Here the task is to find the biaxial strain in the (0001) plane that brings the volume per atom of ScGaN2 (R-3m) to 10.909 Å³, with a tolerance of 0.030 Å³. The runs are done with PBE in VASP. Keep in mind that the only settings I am able to compute are -1, 0, +1 and +2 %.

Starting at 0 %, I find 10.651 Å³. So far the result is too low, and I know that stretching a crystal usually gives it more volume. That points me to +2 %. It gives 10.983 Å³. The target lies between the results at 0 % and +2 %, so I try +1 %, which lies between the two. It gives 10.816 Å³. The search stops here without success. The results for +1 % and +2 % enclose 10.909 Å³, but both fall outside the tolerance. Of the two, +2 % comes closest with 10.983 Å³. A linear estimate between them gives about +1.6 %.

All the runs I went through are set out below in the order in which they were done.

```
strain (%)  volume per atom (Å³)
0                         10.651
2                         10.983
1                         10.816
```